This search looked for a minimum direct gap of 1.2 eV, within 0.1 eV, among 11 crystals of three elements. The minimum direct gap was computed candidate by candidate with optB88-vdW in CP2K. All structures were taken from prior relaxations with rVV10.

The mean atomic mass of each candidate was already known and is listed below.

| candidate | mean atomic mass (u) |
|---|---|
| ZnSiSe3 (Cm) | 66 |
| Mo4Te7Se (Pm) | 113 |
| W4Te7Se (Pm) | 142 |
| WMo3Se8 (P-6m2) | 92 |
| WMo3S8 (P-6m2) | 61 |
| AlB3N4 (C2/m) | 14 |
| Sc2Ge2Te5 (P-3m1) | 97 |
| WMoTe4 (C2/m) | 132 |
| WMo3Te8 (P-6m2) | 124 |
| WMoSe4 (Pmma) | 99 |
| Ge2Sb2Te5 (P-3m1) | 114 |

For crystals of three elements, earlier results indicated that the minimum direct gap was mostly smaller when the mean atomic mass was higher. Candidates were picked on that basis.

1. First, W4Te7Se was calculated. Its minimum direct gap came out as 0.8 eV.
2. Too low. A lower mean atomic mass was sought, and WMo3Te8, at 124 u, gave 0.8 eV.
3. The result lay below the target. The next candidate, WMoSe4, had a lower mean atomic mass (99 u) and gave 1.1 eV.

It matched 1.2 eV within the tolerance, which identified it as the crystal looked for. The search took three runs.